## Target ionisation energy in films that contain indium

Which of 13 films that contain indium has an ionisation energy within 0.08 eV of 6.36 eV? Candidates are calculated one by one with LDA in the unnamed code. Earlier calculations give the band gap for every candidate, as shown in the following table.

| candidate | crystal structure | film | band gap (eV) |
|---|---|---|---|
| Al2GaInN4(100) | I-4 | 4.5 Å | 0.8 |
| ScInO3(10-11) | R-3 | 13.2 Å | 2.4 |
| In2S3(11-20) | R-3 | 6.5 Å | 1.6 |
| AlInP2(11-20) | R3m | 9.9 Å | 0.9 |
| In3AsP2(11-20) | P3m1 | 6.2 Å | 0.4 |
| In3Sb2P(110) | – | 14 Å, P at the surface | 0.3 |
| Y2ScInN4(11-20) | R-3m | 6.7 Å | 1.0 |
| InGaZnO4(11-20) | R3m | 4.9 Å | 1.1 |
| Ga2In3As2P3(010) | Imm2 | 8.1 Å | 0.9 |
| InSb(110) | zinc blende | 4.6 Å | 1.0 |
| ScInCdO4(11-20) | R3m | 8.5 Å | 1.6 |
| InCuPI(11-20) | R3m | 6.2 Å | 0.7 |
| In4As3N(11-20) | R3m | 4.1 Å | 1.5 |

The choice is guided by earlier results for films that contain indium: a higher ionisation energy is mostly found where the band gap is larger.

The first calculation, for In3AsP2(11-20), yields an ionisation energy of 5.27 eV. To bring the value up, InGaZnO4(11-20) is calculated next, with a larger band gap of 1.1 eV. It yields 6.04 eV. On a linear estimate, the target corresponds to a band gap of about 1.4 eV. Among the candidates not yet tried, In4As3N(11-20) is closest with 1.5 eV. Its result is 5.48 eV. The result for In4As3N(11-20) moved away from the target, against the rule of thumb, so band gap alone does not decide the outcome. The search continues. Since the value is below the target, a crystal with a larger band gap is chosen next. This is ScInO3(10-11) (2.4 eV), which gives 6.41 eV. The value falls inside the tolerance. This is the crystal the search was for.